The share of Cl replaced by Br at which the lattice parameter b of ZrCl4 (P2/c) equals 7.66 Å within 0.02 Å is sought. Calculations are carried out with PBE+D3(BJ) in VASP 6.6.1. Calculations can be performed only at 0, 37.5, 50, 75 and 100 %.

Starting at 37.5 %, the first result is 7.62 Å. The result is too low, and one run does not show which way the setting should be changed. A second run is therefore made at 50 %, giving 7.66 Å. This result is accepted as within the tolerance, and the search is concluded.